# Locating the biaxial strain in the (001) plane at which ZrHfO4 (Cmmm) attains a prescribed band gap

Calculations with PBEsol in GPAW are used to determine the biaxial strain in the (001) plane at which ZrHfO4 (Cmmm) attains a band gap of 3.409 eV, to within 0.005 eV. Before these calculations were made, the structures had been relaxed with a different method, PBE. It should be kept in mind that the available settings are restricted to 0, +0.5, +1 and +1.5 %, and no calculation can be performed between or beyond them.

Starting at 0 %, one obtains 3.515 eV. The search began at an end of the available settings, where the result proved too high. With every remaining option on the opposite side, the natural next step was +0.5 %, and it produced 3.480 eV. The last two runs, joined by a straight line, suggest that the target is reached at about +1.51 %. We therefore take +1.5 %, the nearest setting, and obtain 3.409 eV. With this value inside the tolerance, the search comes to an end.

The runs described above are collected in the following table in the order in which they were carried out.

| strain (%) | band gap (eV) |
|---|---|
| 0 | 3.515 |
| 0.5 | 3.480 |
| 1.5 | 3.409 |